Choosing the biaxial strain in the (10-10) plane at which InAlN2 (P3m1) attains a required minimum direct gap

At which biaxial strain in the (10-10) plane does the minimum direct gap of InAlN2 (P3m1) reach 1.91 eV, to within 0.02 eV? Calculations with HSE06@PBE in GPAW 26.7.0 are used to find out. The calculations use structures that had previously been relaxed with PBEsol. Calculations can be run only at the following settings: -2, -1, 0, +1 and +2 %.

The first run, at 0 %, gives 2.05 eV.

This is above the target. With only one result, the direction is not yet known, so a second run at +2 % is needed. It yields 1.76 eV.

Drawing a straight line through the last two results, we expect the target at about +1.0 %. The nearest setting we can use is +1 %. It gives 1.91 eV.

This is within the tolerance of the target, and the search is complete.

For reference, the runs are gathered below in the sequence in which they were performed.

```
strain (%)  minimum direct gap (eV)
0                              2.05
2                              1.76
1                              1.91
```